We search 9 crystals of space group Pm-3m for one with an effective hole mass of 0.41 mₑ, within 0.04 mₑ, and calculate the effective hole mass with PBE in CP2K for one candidate at a time. All structures have already been relaxed with PBEsol, and we use them as they are. The table shows the band gap of every candidate, taken from earlier calculations.

| candidate | band gap (eV) |
|---|---|
| Sr4Se3S | 2.1 |
| Ca3VO4 | 1.6 |
| Sr3CaS4 | 2.3 |
| Sr4SeS3 | 2.3 |
| Sr3GeSe4 | 1.0 |
| Ca3GeSe4 | 0.8 |
| Na4BrCl3 | 4.9 |
| Ba3MgS4 | 0.7 |
| Na4Br3Cl | 4.4 |

Among crystals of space group Pm-3m, a larger band gap mostly goes with a larger effective hole mass, according to earlier results. The search uses this to pick candidates. We start with Ca3GeSe4, which gives 0.09 mₑ. The result is too low, so we move to a crystal with a larger band gap: Sr3GeSe4, with 1.0 eV. It gives 0.15 mₑ. We are below the target and move to a larger band gap: Sr4Se3S, at 2.1 eV, yields 0.42 mₑ. This is the crystal in question, and the search ends after three runs.